Which of 15 crystals of space group Pm-3m had an elastic constant C12 of 50 GPa, within 5 GPa? To find out, we calculated the elastic constant C12 of one candidate at a time, using LDA in CP2K 2026.2.

We began by looking up the volume per atom of each candidate, which earlier calculations had already provided. These values are collected here.

| candidate | volume per atom (Å³) |
|---|---|
| Cr3GaP | 14.7 |
| Ge | 18.5 |
| Ca3AsI3 | 32.1 |
| ZnCo3C | 9.8 |
| Cr3AlN | 10.5 |
| Ti3CdC | 14.4 |
| Zr4CN3 | 11.8 |
| Ca3SbCl3 | 28.0 |
| ZnSn3S4 | 21.3 |
| CdSn3S4 | 22.1 |
| Ca3AsCl3 | 25.5 |
| LaB6 | 9.9 |
| Sb | 28.4 |
| Ca3PCl3 | 24.7 |
| Sc3InB | 19.2 |

Among crystals of space group Pm-3m, a larger volume per atom had mostly gone together with a lower elastic constant C12 in earlier results. This pattern helped us decide which candidate to try. The search started with Ca3PCl3. The calculation gave 14 GPa. This was too low, so next we chose a crystal with a smaller volume per atom: Sc3InB, whose volume per atom is 19.2 Å³. It gave 47 GPa. That was close enough, and we had found the crystal we were after.